The task was to set the biaxial strain in the (001) plane so that Al4Ga2As3P3 (Pm) had a minimum direct gap of 1.19 eV, within 0.01 eV. Calculations with PBEsol in VASP answered it. We could run the calculations at -1.5, -1, -0.5 and 0 % and at no other settings.

A first run at 0 % came out at 1.28 eV.

The first run sat at the edge of the available settings, and its value came out too high. That left one side to search. −0.5 % came next and gave 1.24 eV.

The linear estimate from the last two runs was about −1.12 %. The nearest setting we could use was −1 %. There the value was 1.19 eV.

This was within the tolerance. The search stopped.